## Searching crystals that contain oxygen for a wanted effective electron mass

Which of 9 crystals that contain oxygen has an effective electron mass of 0.210 mₑ, within 0.030 mₑ? I calculated the effective electron mass for one candidate at a time, using PBE in CP2K. These values rest on structures relaxed with PBEsol. Previous calculations provide the minimum direct gap for all candidates, as follows:

| candidate | structure | minimum direct gap (eV) |
|---|---|---|
| CdSnO3 | R32 | 0.68 |
| TiSnS2O2 | Cmmm | 0.49 |
| BaCaZr2O6 | Pmm2 | 3.41 |
| WSiO5 | Pm | 2.74 |
| AlInO3 | R32 | 2.86 |
| Ag2SiSnCO7 | P2_1/m | 1.79 |
| MgGeO3 | C2/m | 2.48 |
| MgSc2O4 | spinel | 3.94 |
| HfGe3O8 | Immm | 1.64 |

The choice of candidates rests on earlier results for crystals that contain oxygen: those with a larger minimum direct gap mostly have a larger effective electron mass. First candidate: WSiO5, giving 2.424 mₑ. The value is too high, so a smaller minimum direct gap is needed. CdSnO3, at 0.68 eV, gives 0.148 mₑ. Too low. I moved to a larger minimum direct gap with Ag2SiSnCO7 (1.79 eV), which gives 0.441 mₑ. The result is above the target, so I took HfGe3O8, with a smaller minimum direct gap of 1.64 eV. It gives 0.268 mₑ. No crystal was found. Given the results so far and the rule that set the order of the search, the window for the minimum direct gap is 0.68 eV to 1.64 eV. None of the remaining candidates lies in that window. The closest result: HfGe3O8, with 0.268 mₑ.